Target: a volume per atom of 12.34 Å³ for Si5GeC4 (Cm), within 0.02 Å³. Setting varied: biaxial strain in the (001) plane. Each run is calculated with PBEsol in GPAW. Only the settings 0, +0.8, +1.6 and +2.4 % are supported for runs.

A first calculation at +0.8 % gives 12.08 Å³. It is known that stretching a crystal usually gives it more volume. As the value so far is too low, +1.6 % is the appropriate next setting. It yields 12.21 Å³. The linear estimate from the last two runs is about +2.40 %. The run at +2.4 %, the closest available setting, gives 12.35 Å³. That lies within the tolerance, which ends the search.